To identify, among 14 crystals that contain indium, a crystal with a formation energy of -0.5915 eV/atom to within 0.0500 eV/atom, PBEsol calculations in VASP are carried out for one candidate after another.

Previous calculations provide the mean nearest-neighbour distance for all of the candidates. These values are given below.

```
candidate	structure	mean nearest-neighbour distance (Å)
In7Sb2As4P	R3m	2.64
In8CdPt	C222	2.78
InCuTe2	R-3m	2.82
InAu	R-3m	2.83
InPd4Bi	P-6m2	2.69
GaInCu2S4	I-4	2.30
YSc2InN4	P4/mmm	2.31
Sc5AlIn2N8	P2	2.18
InNiCuSn	Pmm2	2.60
In2S3	Cc	2.46
In5SbAs2P2	I-4m2	2.62
GaIn3Sb4	Pm-3m	2.98
AlIn4As3N2	C2	2.22
InCuO2	R3m	2.05
```

Which candidate to try is decided with reference to crystals that contain indium, for which earlier work shows that a larger mean nearest-neighbour distance is mostly accompanied by a higher formation energy.

For YSc2InN4, the first crystal calculated, the formation energy is -1.3922 eV/atom.

The value lies below the target, and In8CdPt, whose mean nearest-neighbour distance of 2.78 Å is larger, is tried next. The result is -0.0953 eV/atom.

Of the candidates not yet calculated, InNiCuSn, with a mean nearest-neighbour distance of 2.60 Å, lies nearest to the linear estimate of 2.60 Å. It gives -0.0060 eV/atom.

That InNiCuSn moves the result away from the target indicates that the mean nearest-neighbour distance is only a partial guide. The search is continued. As the result exceeds the target, the next candidate should have a smaller mean nearest-neighbour distance. In2S3, with 2.46 Å, yields -0.5551 eV/atom.

This is the crystal that was sought, and the search ends after four runs.